This search looks for the biaxial strain in the (010) plane at which CoPd (Pmmn) has a mean nearest-neighbour distance of 2.4908 Å, within 0.0006 Å. Each run uses PBEsol in VASP 6.6.1. Runs are available only at -0.75, 0, +0.75 and +1.5 %.

Run one is at 0 % and gives 2.4991 Å. The result is too high. To learn the direction, a second run is made at +0.75 %. It gives 2.4949 Å. A linear estimate from the last two runs puts the target near +1.48 %. The closest setting is +1.5 %, which gives 2.4910 Å. This value lies close enough to the target of 2.4908 Å. The search is complete.